**Biaxial strain in the (001) plane needed to reach a target density of states near the Fermi level for CoPb2TeO6 (Fm-3m)**

Sought here is the biaxial strain in the (001) plane that gives CoPb2TeO6 (Fm-3m) a density of states near the Fermi level of 0.656 states/eV per atom within 0.006 states/eV per atom. The values come from PBE in VASP 6.6.1. At settings other than 0, +1, +2 and +3 %, no runs can be done.

A first calculation at +1 % returns 0.596 states/eV per atom. That is too low, and one run does not show which way to go, so a second run follows at +2 %. It gives 0.551 states/eV per atom. By a linear estimate, the target lies at about -0.3 %. Running at the nearest setting, 0 %, yields 0.655 states/eV per atom. This falls within the tolerance, so the search for 0.656 states/eV per atom ends with three runs.

All runs described above are listed below in the order in which they were made.

| strain (%) | DOS within 0.2 eV of the Fermi level (states/eV per atom) |
|---|---|
| 1 | 0.596 |
| 2 | 0.551 |
| 0 | 0.655 |